At which strain along [0001] under uniaxial stress does the mean nearest-neighbour distance of Ti4GaBiC2 (P-6m2) reach 2.3503 Å, within 0.0006 Å? We answer this with calculations using PBE in GPAW. The runs are limited to -0.75, 0, +0.75 and +1.5 %.

The first setting tried is 0 %. It yields 2.3421 Å.

So far the result is too low. Since stretching a crystal usually moves its atoms apart, we move to +1.5 %. The result is 2.3499 Å.

The tolerance is met. The search took two runs in total.